Search for a target mean nearest-neighbour distance among crystals of space group F-43m that contain thallium

From a set of 11 crystals of space group F-43m that contain thallium, a crystal with a mean nearest-neighbour distance of 3.56 Å, within 0.05 Å, is to be found. For this, PBE calculations in GPAW are carried out on one candidate after another. The candidates are listed below together with their mean atomic mass, which is known in advance.

<table>
<tr><th>candidate</th><th>mean atomic mass (u)</th></tr>
<tr><td>LaTlCdMoO6</td><td>65</td></tr>
<tr><td>SrLaTlWO6</td><td>71</td></tr>
<tr><td>CsTiTlAgF6</td><td>61</td></tr>
<tr><td>LaMnTlMoO6</td><td>59</td></tr>
<tr><td>LaMgTlMoO6</td><td>56</td></tr>
<tr><td>Li2InTl</td><td>83</td></tr>
<tr><td>CaLaTlMoO6</td><td>58</td></tr>
<tr><td>K2InTl</td><td>99</td></tr>
<tr><td>NaTlGeF6</td><td>46</td></tr>
<tr><td>LaZnTlMoO6</td><td>60</td></tr>
<tr><td>Na2InTl</td><td>91</td></tr>
</table>

For crystals of space group F-43m that contain thallium, the mean nearest-neighbour distance is mostly larger where the mean atomic mass is higher, according to earlier results. This relation informs the selection. The first calculation concerns Li2InTl. Its mean nearest-neighbour distance comes out at 3.03 Å. Because the result lies below the target, the choice falls on a crystal with a higher mean atomic mass, namely K2InTl (99 u). The calculated value is 3.53 Å. This crystal is therefore the one sought, and the search ends here.